## Crystals that contain cadmium: selection by formation energy

The search covers 10 crystals that contain cadmium, with the goal of a formation energy of -1.236 eV/atom to within 0.090 eV/atom. Candidates are calculated one by one with PBE as implemented in CP2K 2026.2. Earlier calculations give the volume per atom of each candidate, as listed in the following table.

```
candidate	structure	volume per atom (Å³)
ZrTa2CdO8	Cm	13.3
Zn4CdTe2Se2S	Cm	26.5
MgCd2Se2S	P-3m1	22.1
Cd7Te5Se2	R3m	34.7
Ca2MgCdF8	Pmm2	13.2
Cs2Cd3As2Se	P6/mmm	62.4
MgCd4O5	R3m	16.3
Al2Cd3O6	R3m	13.0
Cd6Te5Se	P31m	35.6
MgZn2Cd2O5	C2/m	11.7
```

For crystals that contain cadmium, earlier results show a general trend: where the volume per atom is larger, the formation energy is mostly higher. This trend guides the choice.

The first calculation is made for ZrTa2CdO8 and yields -2.700 eV/atom. The value falls short of the target. The next choice is Cd6Te5Se, which has a larger volume per atom of 35.6 Å³, and the calculation gives -0.484 eV/atom. Drawing a straight line through the two most recent results points to a volume per atom near 28.0 Å³. Among the crystals left, Zn4CdTe2Se2S, at 26.5 Å³, is nearest, and its result is -0.607 eV/atom. Because the last result is too high, the search moves to a crystal with a smaller volume per atom, namely MgCd4O5 (16.3 Å³). The result is -1.275 eV/atom. This is close enough to the target of -1.236 eV/atom, and the search among the crystals ends here.